Finding the thickness of a film with (100) faces that gives MgMnGe (P4/nmm) a set density of states near the Fermi level

VASP 6.6.1 calculations with RPBE guide the search. The target is a density of states near the Fermi level of 0.742 states/eV per atom for MgMnGe (P4/nmm), within 0.006 states/eV per atom. We vary the thickness of a film with (100) faces. PBE provides the relaxed structures. The calculations here start from them. Our data set gives results at 3.9, 5.8, 7.8 and 9.7 Å only.

The first run, at 5.8 Å, gives 0.677 states/eV per atom.
This is below the target. We do not yet know the direction, so a second run at 3.9 Å follows. It yields 0.669 states/eV per atom.
The step makes things worse. We reverse and try 9.7 Å. This gives 0.791 states/eV per atom.
The results at 5.8 Å and 9.7 Å bracket the target. The next run, at 7.8 Å, lies between them and yields 0.746 states/eV per atom.
This meets the target of 0.742 states/eV per atom. The search ends.